We searched 12 films that contain arsenic for one with an ionisation energy of 4.951 eV, within 0.030 eV. Each candidate was calculated in turn with PBEsol in Quantum ESPRESSO.

For each candidate, the band gap is known from earlier calculations, as shown in the following table.

| candidate | crystal structure | film | band gap (eV) |
|---|---|---|---|
| In2B2AsP3(11-20) | – | 7 Å, As at the surface | 0.55 |
| Ga2In3As2P3(11-20) | R3m | 4.1 Å | 1.67 |
| Al2GaSbAs2(11-20) | P3m1 | 8.3 Å | 0.82 |
| Al3In2As3P2(11-20) | R3m | 4.1 Å | 1.83 |
| AlIn2SbAs2(010) | Imm2 | 8.7 Å | 0.67 |
| AlGaAsN(11-20) | R3m | 3.5 Å | 2.20 |
| AlIn4Sb3As2(010) | Cm | 6.7 Å | 0.20 |
| BaSrHgAs2(11-20) | P3m1 | 4.6 Å | 0.74 |
| AlGaAsP(010) | Pmc2_1 | 13.6 Å | 0.96 |
| Ga2In2SbAs3(11-20) | R3m | 8.5 Å | 0.92 |
| GaIn2AsP2(010) | Imm2 | 18.4 Å | 0.76 |
| Al5As4P(100) | I-4 | 17.8 Å | 0.38 |

Among films that contain arsenic, a larger band gap mostly goes with a higher ionisation energy, according to earlier results. This trend guided the search. The first calculation, for BaSrHgAs2(11-20), gives 3.969 eV. To raise the result, we chose AlGaAsN(11-20), whose band gap is larger (2.20 eV). This gives 5.503 eV. The linear estimate for the band gap is 1.67 eV. Among those left, Ga2In3As2P3(11-20) is closest, at 1.67 eV. Its value is 5.376 eV. The result exceeds the target. AlGaAsP(010), with its smaller band gap of 0.96 eV, gives 5.155 eV. To lower the result, we chose Al2GaSbAs2(11-20), whose band gap is smaller (0.82 eV). This gives 5.027 eV. A straight line through the last two results points to a band gap near 0.74 eV. The nearest candidate left is GaIn2AsP2(010) (0.76 eV), and it gives 4.968 eV. It is therefore the crystal we were looking for. The search took six runs.